Which of 8 films with (100) faces has an electron affinity of 3.53 eV, within 0.03 eV? We calculate the electron affinity with PBE+D3 in VASP 6.6.1, one candidate at a time. These calculations use structures relaxed earlier with r2SCAN.

From earlier calculations, the candidates have the following band gaps:

```
candidate,crystal structure,film,band gap (eV)
MgCdHg3S5(100),Imm2,8.3 Å,1.17
KAgSb2S4(100),C2,10.2 Å,1.42
AlIn2SbAs2(100),Imm2,8.7 Å,0.95
GaB2As3(100),Imm2,3.6 Å,1.36
ZnCd2Se2S(100),I-4m2,10.5 Å,1.41
Al2GaSbAs2(100),I-4m2,8.4 Å,0.82
KAg2AsO4(100),I-42m,14.7 Å,0.52
Al4GaSb5(100),Imm2,8.7 Å,0.75
```

The choice follows a trend seen in earlier results for films with (100) faces. Those with a larger band gap mostly have a smaller electron affinity. The candidate Al4GaSb5(100) goes first and gives 4.03 eV. The value is too high. Next comes MgCdHg3S5(100), with a larger band gap of 1.17 eV, and it gives 4.60 eV. Against the rule of thumb, MgCdHg3S5(100) lands further from the target. The band gap is clearly not the only factor. Since the value is too high, we choose ZnCd2Se2S(100), whose band gap is larger at 1.41 eV. Its result is 4.24 eV. The result exceeds the target. We move to a larger band gap and pick KAgSb2S4(100) (1.42 eV), which gives 3.53 eV. This is the crystal sought. The search takes four runs in all.